We ask at which biaxial strain in the (0001) plane the density of ZrCl3 (P6_3/mcm) reaches 3.08 g/cm³, within 0.01 g/cm³, and answer with r2SCAN+D3(BJ) calculations in VASP. We restrict the search to -0.8, 0, +0.8 and +1.6 %, since these are the only settings at which a run is possible.

At 0 %, our first run yields 3.13 g/cm³. The value so far is too high. Since stretching a crystal usually lowers its density, we move to +1.6 %, which gives 3.04 g/cm³. The last two runs, joined by a straight line, put the target at about +0.89 %. We take +0.8 % as the nearest setting and find 3.09 g/cm³. The result matches 3.08 g/cm³ within the tolerance, which ends the search.